**The minimum direct gap of NaCl (rock salt) as a function of pressure**

At which pressure does the minimum direct gap of NaCl (rock salt) come to 6.149 eV, within 0.030 eV? We answer this with calculations using rSCAN in Quantum ESPRESSO 7.5. Before these calculations, the structures were relaxed with a different method, r2SCAN. The settings available for the runs were 0, 1, 2, 3 and 4 GPa, and no others.

Starting with 0 GPa, we get 5.889 eV. Because the starting setting was already at the edge of the range, a result that is too low leaves the search with only one direction to move in. Trying 1 GPa next gives 6.032 eV. The straight line through the last two points meets the target at roughly 1.8 GPa. At 2 GPa, the closest available setting, the result is 6.168 eV. Since the result now agrees with the target within the tolerance, no further runs are needed.